The question addressed is which biaxial strain in the (0001) plane brings the in-plane stress of Ta4Nb3C7 (R3m) to 9.74 GPa, within 1.00 GPa. Answers are obtained from PET-OMat-S calculations carried out in UPET. Calculations are available only at the following settings: -2, -1, +1 and +2 %.

Starting at +1 %, one obtains 4.84 GPa. So far the value is too low. It is known that more stretching needs more tensile stress. The search therefore moves to +2 %, and the result is 9.67 GPa. The result lies within the tolerance, so the search is concluded.